**Search for a target volume per atom among crystals of space group Imm2 that contain arsenic**

Among 11 crystals of space group Imm2 that contain arsenic, the one with a volume per atom of 20.8 Å³, within 0.6 Å³, is sought. Candidates are calculated one after another with r2SCAN, using GPAW 26.7.0. The following table gives the known mean atomic mass of every candidate.

| candidate | mean atomic mass (u) |
|---|---|
| AlGa4Sb3As2 | 82 |
| In3As2P | 88 |
| Al3AsP2 | 36 |
| B3As2P | 36 |
| Ga3As2P | 65 |
| Al2GaAs3 | 58 |
| LaYRh2As2 | 97 |
| Al3As2P | 44 |
| B3AsP2 | 28 |
| B3AsN2 | 23 |
| AlIn2Sb2As | 96 |

For crystals of space group Imm2 that contain arsenic, a higher mean atomic mass has in earlier results usually been accompanied by a larger volume per atom. The next candidate was selected accordingly. The first candidate is Ga3As2P, with a calculated volume per atom of 22.1 Å³. Since the result is too high, Al2GaAs3 is chosen next for its lower mean atomic mass of 58 u. Its calculated value is 22.9 Å³. Contrary to the rule of thumb, Al2GaAs3 gives a value further from the target. The mean atomic mass is therefore not the sole factor, and the search goes on. To lower the result, a candidate with a lower mean atomic mass is selected: Al3As2P (44 u), giving 22.1 Å³. This result is too high, so a crystal with a lower mean atomic mass is taken next: Al3AsP2, with 36 u. It gives 21.3 Å³. As the result lies within the tolerance, the search ended with this crystal.